Using PBE in VASP, we search for the biaxial strain in the (001) plane at which the volume per atom of ZrW2 (cubic Laves) equals 18.489 Å³, give or take 0.030 Å³. Since calculations could be done at -3.6, -2.4, -1.2 and 0 % only, the question must be answered among these values.

The search opens with a run at 0 %, which gives 18.708 Å³.

At present the result is too high. We know that stretching a crystal usually gives it more volume, and this points towards -2.4 %. That setting gives 18.277 Å³.

Drawing a straight line through the last two results, we expect the target near -1.2 %. We therefore run at -1.2 %, the closest available setting, and obtain 18.492 Å³.

This is within the tolerance, so the search ends here.